## Selection of a crystal from crystals of space group P3m1 that contain sulfur by its density

Among 11 crystals of space group P3m1 that contain sulfur, we look for a density of 5.08 g/cm³, within 0.10 g/cm³, by computing one candidate at a time with optB88-vdW in SIESTA 5.4.2.

For every candidate, the mean atomic mass is already known and appears in the table below.

```json
[
  {"candidate": "HfSeS", "mean atomic mass (u)": 96.5},
  {"candidate": "ZrHfSeS3", "mean atomic mass (u)": 74.1},
  {"candidate": "Zn2Cd3HgS6", "mean atomic mass (u)": 71.7},
  {"candidate": "TiNbMo2S8", "mean atomic mass (u)": 49.1},
  {"candidate": "Al4Te2SeS", "mean atomic mass (u)": 59.3},
  {"candidate": "NbCrSe2S2", "mean atomic mass (u)": 61.2},
  {"candidate": "Hg3TeS2", "mean atomic mass (u)": 132.2},
  {"candidate": "ZnBeS2", "mean atomic mass (u)": 34.6},
  {"candidate": "Ga2Tl2Se3S", "mean atomic mass (u)": 102.1},
  {"candidate": "Cd2Hg2TeS3", "mean atomic mass (u)": 106.2},
  {"candidate": "In4Se3S", "mean atomic mass (u)": 91.0}
]
```

The choice follows a trend from earlier results: among crystals of space group P3m1 that contain sulfur, a higher mean atomic mass mostly comes with a higher density.

We start with Zn2Cd3HgS6 and obtain a density of 4.90 g/cm³. The result lies below the target, which points to In4Se3S with its higher mean atomic mass of 91.0 u. It yields 5.04 g/cm³. This makes it the crystal sought, and the search stops here.